**Screening of crystals of four elements for a target value of minimum direct gap**

For 14 crystals of four elements, the task is to find one whose minimum direct gap equals 2.003 eV within 0.100 eV, by calculating the minimum direct gap of single candidates in VASP with LAK.

The table below lists the formation energy of the candidates, as determined in earlier calculations.

\begin{tabular}{lr}
\hline
candidate & formation energy (eV/atom) \\
\hline
Ti2SnPbO6 (P4mm) & -2.62 \\
Cs4SnPb3Br12 (Im-3m) & -1.62 \\
LaYSc2O6 (P3m1) & -3.70 \\
HfSi2GeO8 (I-4m2) & -2.76 \\
AlGaInP3 (P3m1) & -0.57 \\
Ca2WTeO8 (I-4) & -2.50 \\
Ba3Sc2O5F2 (I4/mmm) & -3.72 \\
ZrHfPb2O6 (I4mm) & -2.88 \\
Ti2SnPb3O9 (Pm) & -2.36 \\
PbBIF4 (F-43m) & -2.46 \\
Y3Al2InN6 (P31m) & -1.26 \\
ZrHf2SiO8 (P-42m) & -3.65 \\
YSc2Ga2N5 (R3m) & -1.20 \\
NbIn2SbO8 (P2) & -2.24 \\
\hline
\end{tabular}

Earlier results for crystals of four elements show that those with a higher formation energy mostly have a smaller minimum direct gap. This is used to guide the choice of candidates.

A first calculation for ZrHf2SiO8 gave a minimum direct gap of 4.384 eV. As the last result is too high, Y3Al2InN6, with a higher formation energy (−1.26 eV/atom), was calculated next and gave 1.870 eV. Being below the target, the result points to a lower formation energy. For NbIn2SbO8 (formation energy −2.24 eV/atom), the calculation gave 3.238 eV. Since the value was above the target, Cs4SnPb3Br12 was tried next, with a higher formation energy of −1.62 eV/atom. The result was 1.949 eV. The value falls within the tolerance, so the search was stopped at this crystal.